We search for the biaxial strain in the (001) plane that brings the minimum direct gap of Zn4Si2GeSnN8 (P1) to 2.29 eV within 0.01 eV, using LDA in SIESTA. The crystal structures stem from an earlier PBE relaxation. Runs are available at -3, -2, -1 and 0 % and at no other setting.

The search begins at 0 %, which gives 2.19 eV.
Because the first run sits at an extreme setting and falls short of the target, every remaining candidate lies on one side of it. The next run uses -2 % and yields 2.36 eV.
A straight line through the two latest points meets the target near -1.2 %. At -1 %, the closest available setting, we obtain 2.29 eV.
The value is close enough to the target, so the search concludes after three runs.